Using PBE+D3 in GPAW, we calculate the minimum direct gap of 8 sheets that contain sulfur in sequence until one reaches 1.480 eV within 0.050 eV. For each candidate, the mean nearest-neighbour distance is known from earlier calculations and is listed below.

| candidate | form | mean nearest-neighbour distance (Å) |
|---|---|---|
| Bi2Te2S | single layer | 2.979 |
| GaInS2 | single layer | 2.454 |
| As2Te2S | single layer | 2.738 |
| Ga2SeS | 3 layers | 2.424 |
| GaS | single layer | 2.363 |
| SnSeS | 4 layers | 2.647 |
| GaInSeS | 3 layers | 2.514 |
| BiSbS3 | single layer | 2.744 |

Prior data on sheets that contain sulfur link a larger mean nearest-neighbour distance with a smaller minimum direct gap in most cases. This relation directs the search.

1. Starting with Bi2Te2S, we obtain a minimum direct gap of 1.272 eV.
2. The result falls short of the target. We turn to BiSbS3, whose mean nearest-neighbour distance is smaller at 2.744 Å, and obtain 1.255 eV.
3. Contrary to the expected trend, BiSbS3 moves the result away from the target. The mean nearest-neighbour distance is clearly not the whole story. Since the value lies below the target, we choose SnSeS, a crystal with a smaller mean nearest-neighbour distance (2.647 Å). It returns 0.751 eV.
4. The rule of thumb fails for SnSeS, whose result moved away from the target. The mean nearest-neighbour distance alone does not decide the outcome. Since the value lies below the target, we choose Ga2SeS, a crystal with a smaller mean nearest-neighbour distance (2.424 Å). It returns 1.473 eV.

No further candidates need to be examined, since this crystal meets the tolerance.